The goal is the biaxial strain in the (001) plane that brings the minimum direct gap of SrTe (rock salt) to 2.366 eV, within 0.007 eV. We calculate with WC in FLEUR. All structures use geometries that PBEsol relaxed beforehand. For this question, the data set offers runs at -1.5, 0, +1.5 and +3 % and nowhere else.

A first run at 0 % returns 2.337 eV. Too low, but one run leaves the direction unknown. We therefore run at +3 %, which yields 2.382 eV. From a linear estimate through the last two points, the target lies near +1.9 %. We take +1.5 %, the nearest setting, and get 2.362 eV. The result is close enough to the target, and no further run is needed.